At what biaxial strain in the (110) plane does the strain normal to the plane of Ba2LuCu3O6 (P4/mmm) reach -0.990 %, to within 0.100 %? We answer this with calculations using r2SCAN in the unnamed plane-wave code. The setting cannot be varied freely here, because results can be obtained at -2, -1, +1 and +2 % and at no other values.

We begin at -2 % and obtain 1.101 %. So far the value is too high. Since a crystal that is stretched in a plane usually gets thinner across it, the next setting should lie on the side that corrects this, and we therefore try +1 %, which gives -0.521 %. If the last two results are joined by a straight line, the target falls at about +1.9 %. We calculate at +2 %, the available setting nearest to it, and get -1.030 %. This falls within the tolerance, and with it the search ends after three runs in all.